This section describes a search among 13 films that contain gallium for one whose ionisation energy equals 6.7 eV, within 0.1 eV. Each candidate is calculated individually with HSE06 in VASP 6.6.1.

Earlier calculations provide the band gap for every candidate, as summarised in the following table.

| candidate | crystal structure | film | band gap (eV) |
|---|---|---|---|
| GaAlSb2(110) | I-42d | 13.0 Å | 1.187 |
| Li3AlGa2O6(010) | Cm | 9.2 Å | 3.566 |
| Al2Ga3SbP4(11-20) | R3m | 7.9 Å | 1.547 |
| GaHO2(010) | Pnma | 7.4 Å | 4.371 |
| GaCdSbSe(11-20) | R3m | 19.4 Å | 1.353 |
| GaSiO3(10-10) | P-31m | 8.1 Å | 4.570 |
| ZnGaAgSe3(010) | Cm | 10.0 Å | 2.327 |
| GaBiTeO6(11-20) | P312 | 10.4 Å | 3.535 |
| SrAlGaSe4(100) | P4/nbm | 15.3 Å | 3.019 |
| RbGaSbH(11-20) | P3m1 | 10.9 Å | 1.999 |
| TaGaO4(001) | P2/c | 12.4 Å | 4.613 |
| AlGa2As2P(010) | Imm2 | 17.8 Å | 1.578 |
| Al3Ga3Sb2As3P(010) | Cm | 18.4 Å | 1.338 |

Among films that contain gallium, a larger band gap has mostly been found together with a higher ionisation energy in earlier results, and the search is directed accordingly. For Al2Ga3SbP4(11-20), the first crystal considered, the calculation gives 5.5 eV. Being below the target, this result points to a crystal with a larger band gap. SrAlGaSe4(100), whose band gap is 3.019 eV, gives 6.7 eV. This crystal is therefore the one sought, and the search ends after two runs.